We want the biaxial strain in the (001) plane at which the strain normal to the plane of RuGe (P2_13) reaches 3.9 %, within 0.4 %. PET-OMat-S calculations in UPET answer this. We can run the calculation only at -3, -1.5, +1.5 and +3 %.

We begin with -1.5 %. This gives 1.9 %. Here a crystal that is stretched in a plane usually gets thinner across it. Our result is too low, so -3 % is the sensible next step. It yields 3.9 %. The result is within the tolerance, so no further run is needed.